The target is a mean nearest-neighbour distance of 2.4040 Å for Co5Ru (C2/m), with a tolerance of 0.0020 Å. The biaxial strain in the (100) plane is varied between runs, each calculated with PBEsol in VASP. At settings other than -3, -2, -1 and 0 %, no runs could be done.

The first run, at 0 %, gives 2.4464 Å. It is known that stretching a crystal usually moves its atoms apart. With the current value too high, the search therefore moves to -2 %, where the result is 2.4256 Å. The last step went in the right direction but not far enough. The next run is at -3 %, further along, and gives 2.4051 Å. The result therefore agrees with the target of 2.4040 Å within the tolerance, and no further run is needed.